Target: a band gap of 2.681 eV for LuAl2BiO6 (Fm-3m), within 0.009 eV, reached by adjusting the pressure. Method: PBE+D3(BJ), in Quantum ESPRESSO. The possible settings for a run are limited to 0, 3, 6 and 9 GPa, so the answer has to be found among these values.

We begin at 0 GPa, which yields 2.498 eV.

At the outer end of the range, the first run fell short of the target. This leaves one direction open, and the protocol continues with 6 GPa. The value obtained there is 2.623 eV.

The last two runs, joined by a straight line, point to roughly 8.8 GPa. The closest setting that can be used is 9 GPa, and it yields 2.681 eV.

The target is reached at 9 GPa, where the calculation gives 2.681 eV. In all, three runs were made.

Each run mentioned above appears once in the table below, in the order of execution.

| pressure (GPa) | band gap (eV) |
|---|---|
| 0 | 2.498 |
| 6 | 2.623 |
| 9 | 2.681 |